The task is to find the biaxial strain in the (001) plane for which the in-plane stress of Ba2HfTiO6 (Pmm2) equals -3.8 GPa, allowing 0.7 GPa. Runs are done with PET-OMat-S in UPET. We are restricted to -2.4, -1.2, +1.2 and +2.4 %. Any other setting cannot be run.

Starting at +2.4 % gives 6.7 GPa. -1.2 % next, because the value is too high and more stretching needs more tensile stress. Result: -4.0 GPa. Inside the tolerance, so search finished. Total: two runs. For exactly -3.8 GPa, interpolation between the runs gives a setting of about -1.13 %.